# Selection of a crystal by lattice parameter a from crystals of space group P4mm that contain oxygen

We sought, among 11 crystals of space group P4mm that contain oxygen, a crystal with a lattice parameter a of 3.824 Å to within 0.010 Å. Candidates were calculated one after another with SCAN using VASP.

For all candidates, the mean atomic mass is known in advance, as listed below.

| candidate | mean atomic mass (u) |
|---|---|
| CaTaNO2 | 53.4 |
| HfTiPb2O6 | 73.7 |
| CaHfPb2O6 | 72.9 |
| BaTaNO2 | 72.9 |
| HfGeO3 | 59.8 |
| NaNbO3 | 32.8 |
| MgTiO3 | 24.0 |
| MgHfO3 | 50.2 |
| CaZrPb2O6 | 64.2 |
| CaTiO3 | 27.2 |
| CaTiPb2O6 | 59.8 |

The choice of candidates was guided by earlier results for crystals of space group P4mm that contain oxygen, in which a higher mean atomic mass mostly goes with a larger lattice parameter a.

1. The search started with CaZrPb2O6, whose lattice parameter a comes out as 4.131 Å.
2. To lower the result, we selected a crystal with a lower mean atomic mass: CaTaNO2, at 53.4 u. Its calculation yields 3.822 Å.

The result lies within the tolerance, and this crystal is therefore the one sought.